## Finding the right thickness of a film with (100) faces for a chosen band gap in NaAg2SbS4 (I-42m)

At which thickness of a film with (100) faces does the band gap of NaAg2SbS4 (I-42m) reach 1.29 eV, within 0.02 eV? Calculations with LDA in GPAW 26.7.0 can answer this. Runs were possible at a fixed set of settings only. These were 6.1, 9.1, 12.1 and 15.2 Å.

At 9.1 Å, the calculation gives 0.95 eV. This falls short of the target. A single run cannot show the trend, so we test 12.1 Å. It gives 0.93 eV. Wrong direction. We switch to 6.1 Å and get 1.29 eV. This is close enough to the target of 1.29 eV. The search stops after three runs.